**On the pressure needed for a given net spin moment per atom in Mn2SeO (R-3m)**

The question here is the pressure at which Mn2SeO (R-3m) attains a net spin moment per atom of 1.97 μB, within 0.01 μB, and it is answered by calculations with PBEsol in Quantum ESPRESSO 7.5. Runs could be performed at 0, 5, 10 and 15 GPa and at no other settings.

Starting at 0 GPa, the value obtained is 2.02 μB. With the first run placed at the extreme end of the range and its result too high, the search could only move in one direction. 5 GPa was therefore tried next, giving 1.97 μB. Since this is within the tolerance of the target value, the search was complete after two runs.